### Finding the number of layers that gives HfSeS (P3m1) a desired band gap

We ask at which number of layers the band gap of HfSeS (P3m1) reaches 0.733 eV, within 0.008 eV, and answer this with PBE+D3(BJ) calculations in the unnamed plane-wave code. Runs are available at 1, 2, 3 and 5 layers and at no other settings.

The first run, at 5 layers, gives 0.570 eV. Because the first run was already at a limit of the range and came out too low, the remaining choices all fall on one side. 3 layers was next in line and produced 0.609 eV.

We are closer now but not there yet, so we went on to 2 layers and found 0.646 eV. The last step went the right way but not far enough, so we continued to 1 layer. This gives 0.731 eV. The result falls within the tolerance, so this setting is the one we keep.